At which strain along [001] under uniaxial stress does the mean nearest-neighbour distance of YScInN3 (Imm2) reach 2.2804 Å, within 0.0009 Å? Calculations with PBEsol in VASP 6.6.1 are used to answer this. Calculations are available at -1.5, -0.75, 0, +0.75 and +1.5 % and at no other settings.

At +0.75 %, the starting point, the result is 2.2898 Å.
It is known that stretching a crystal usually moves its atoms apart. Given a value that is too high, the search turns to -0.75 %, where the result is 2.2803 Å.
The target of 2.2804 Å is thereby met within the tolerance, after two runs in all.
An interpolation between the runs places the exact value of 2.2804 Å at about -0.734 %.